# Finding the strain along [1-100] under uniaxial stress that gives KLaTe2 (R-3m) a target minimum direct gap

At which strain along [1-100] under uniaxial stress does the minimum direct gap of KLaTe2 (R-3m) come to 1.97 eV, within 0.01 eV? We answer this with calculations using PBEsol in FLEUR. The setup permits runs at -3, -2, -1 and 0 %. No intermediate or further settings enter the calculation.

Starting at 0 %, we find 2.03 eV. An extreme setting opens the search, and its result exceeds the target. The remaining candidates therefore all lie on one side. The protocol now runs -2 % and records 1.92 eV.

From a linear estimate through the last two points, the target lies at about -1.1 %. At the nearest setting, -1 %, we find 1.97 eV. The result meets the target of 1.97 eV within the tolerance, so the search stops here.